## Looking for a target elastic constant C33 among crystals of space group R3c that contain oxygen

We are looking for a crystal among 9 crystals of space group R3c that contain oxygen with an elastic constant C33 of 253.50 GPa, give or take 3.00 GPa. Each candidate is calculated in turn with MACE-MPA-0+D3(BJ) in MACE. Here is the formation energy of each candidate, taken from earlier calculations.

```
candidate  formation energy (eV/atom)
ScAlO3                        -3.4847
MgTiO3                        -3.1588
GaInO3                        -1.9220
ScGaO3                        -2.8914
ScInO3                        -2.7594
LuGaO3                        -2.9686
NaBiO3                        -1.3485
LiTaO3                        -2.9256
LiNbO3                        -2.6755
```

In earlier results for crystals of space group R3c that contain oxygen, the crystals with a lower elastic constant C33 were mostly the ones with a higher formation energy, so we use the formation energy to guide the search. The first candidate is ScGaO3, and its elastic constant C33 comes out as 242.15 GPa. That is too low. The next candidate, MgTiO3, has a lower formation energy (-3.1588 eV/atom) and gives 252.64 GPa. So this crystal matches within the tolerance, and the search stops here.